The goal is a mean nearest-neighbour distance of 2.3879 Å, within 0.0300 Å, among 16 crystals of three elements. We calculate candidates one by one with LDA in VASP 6.6.1. For each candidate we already know the mean atomic mass, as listed below.

\begin{tabular}{lrr}
\hline
candidate & structure & mean atomic mass (u) \\
\hline
HfTiSi2 & Cmmm & 70.6 \\
Mg2Cu3Ag & R-3m & 57.9 \\
Zr3NbO8 & Pmm2 & 41.2 \\
Sc2AsP & P4/mmm & 49.0 \\
FeCo2Si & Heusler & 50.4 \\
InNi2Cu & P4/mmm & 73.9 \\
HfTi3Ge2 & I4mm & 77.9 \\
Y2CF & R-3m & 52.2 \\
Nb4AlN5 & R-3m & 46.9 \\
Ta3NbC4 & R-3m & 85.5 \\
TiVC2 & R-3m & 30.7 \\
TiAlMo2 & Heusler & 66.7 \\
B2PN & R3m & 16.7 \\
SrNiGe3 & I4mm & 72.8 \\
B2AsP & Pm & 31.9 \\
MoTeO6 & P4/mmm & 39.9 \\
\hline
\end{tabular}

Among crystals of three elements, a higher mean atomic mass mostly goes with a larger mean nearest-neighbour distance, according to earlier results. This guides which candidate we try.

We start with Zr3NbO8, which gives 2.0598 Å. Since the value is too low, we try Mg2Cu3Ag, which has a higher mean atomic mass (57.9 u). It gives 2.6018 Å. Fitting a straight line to the last two results gives about 51.3 u for the mean atomic mass. The closest candidate left is FeCo2Si (50.4 u), which yields 2.3768 Å. That hits the target: FeCo2Si gives 2.3768 Å, and the search ends after three runs.